This search looks for the shear strain between [001] and [110] at which the mean nearest-neighbour distance of Mo (bcc) hits 2.686 Å to within 0.003 Å, using spline MEAM as implemented in LAMMPS 22 Jul 2025. Only 0, +1.5, +3 and +4.5 % are available as settings for a run.

Our first setting is 0 %. It gives 2.743 Å. With the first run at an end of the range and its value too high, there is just one side left to search. Next in line is +3 %, giving 2.704 Å. A linear estimate from the last two runs points to about +4.4 %. We run at the closest available setting, +4.5 %, and get 2.685 Å. The result lies within the tolerance, and we stop the search at this point.